Task: among 10 crystals of space group P6_3/mmc, locate one whose bulk modulus lies within 4 GPa of 23 GPa. Each candidate gets its own PBEsol calculation in VASP 6.6.1.

The table lists the volume per atom of every candidate, taken from earlier calculations.

| candidate | volume per atom (Å³) |
|---|---|
| InCuO2 | 13.7 |
| HgP2 | 21.6 |
| NaCl | 26.9 |
| YOs2 | 17.5 |
| Zn3Pt2 | 16.8 |
| SrIrAs | 22.8 |
| BaAgSb | 30.3 |
| KAuTe | 30.7 |
| CaAuAs | 21.8 |
| Zr2HfC | 17.9 |

The choice follows a trend from earlier results: in crystals of space group P6_3/mmc, the volume per atom and bulk modulus mostly move in opposite directions, so a larger volume per atom points to a lower bulk modulus.

1. We start with Zr2HfC and get 130 GPa.
2. We need a lower value and turn to NaCl, with a larger volume per atom of 26.9 Å³. It returns 20 GPa.

This crystal is the one the search looks for, so it stops here.